Search over biaxial strain in the (001) plane for a given volume per atom of AlIn2SbP2 (Imm2)

For AlIn2SbP2 (Imm2), the biaxial strain in the (001) plane is varied until the volume per atom is within 0.030 Å³ of 26.691 Å³. The runs use MACE-MPA-0 in MACE. Only the following settings can be computed: -3, -2, -1 and 0 %.

The first run, at 0 %, gives 27.338 Å³. So far the result is too high. It is known that stretching a crystal usually gives it more volume. This points to −2 % as the next setting, and it gives 26.907 Å³. Fitting a straight line to the last two results puts the target near −3.0 %. The run is made at −3 %, the nearest available setting, giving 26.679 Å³. This meets the target within the tolerance. The search ends after three runs.

The table lists the runs above in the sequence in which they were made.

```
strain (%),volume per atom (Å³)
0,27.338
-2,26.907
-3,26.679
```